### Effect of strain along [11-20] under uniaxial stress on the transverse strain of AlGaCu2O4 (P-3m1)

Calculations with PBEsol in VASP 6.6.1 locate the strain along [11-20] under uniaxial stress that brings the transverse strain of AlGaCu2O4 (P-3m1) to 0.201 %, within 0.020 %. Results are available solely for -1, -0.5, +0.5 and +1 %.

Run one, at +1 %, gives −0.197 %. The result is too low, and because a crystal that is stretched in one direction usually shrinks across it, the correction points toward −0.5 %. The run there gives 0.101 %.

By a straight line through the two latest runs, the target lies at about −1.00 %, so −1 % is next, giving 0.201 %. This meets the target within the tolerance and concludes the search.